We look for the uniaxial strain along z that brings the volume per atom of Al2O3 (corundum) to 8.56 Å³, allowing a deviation of 0.01 Å³. Each run uses LDA in the unnamed plane-wave code. Runs are possible at 0, +0.75, +1.5, +2.25 and +3 % and at no other setting.

We start at 0 %. The result is 8.32 Å³. The value so far is too low. Since stretching a crystal usually gives it more volume, the next setting to try is +1.5 %, which gives 8.45 Å³. A linear estimate based on the last two runs gives about +2.77 %. Running at the nearest setting, +3 %, yields 8.57 Å³. No more runs are needed, since this result is within the tolerance of the target.